Searching crystals with the cubic Laves structure for a target density of states near the Fermi level

Which of 10 crystals with the cubic Laves structure has a density of states near the Fermi level of 0.664 states/eV per atom, within 0.030 states/eV per atom? We calculate the density of states near the Fermi level for one candidate at a time, with r2SCAN+rVV10 in VASP 6.6.1.

Earlier calculations supply one number per candidate: its mean nearest-neighbour distance. The table gives these numbers.

```
candidate  mean nearest-neighbour distance (Å)
ZrMo2                                     2.84
ZrV2                                      2.74
ScNi2                                     2.56
CaPt2                                     2.86
CaIr2                                     2.81
CaRh2                                     2.80
CaPd2                                     2.86
SrPd2                                     2.93
ZrCr2                                     2.65
ZrCo2                                     2.55
```

A rule of thumb guides the next pick. In earlier results for crystals with the cubic Laves structure, those with a larger mean nearest-neighbour distance mostly have a lower density of states near the Fermi level.

First up is SrPd2, with a density of states near the Fermi level of 0.381 states/eV per atom.

That falls short. Next is CaPt2, whose mean nearest-neighbour distance is smaller at 2.86 Å. The calculation yields 0.666 states/eV per atom.

That matches the target of 0.664 states/eV per atom. The search ends here, after two runs.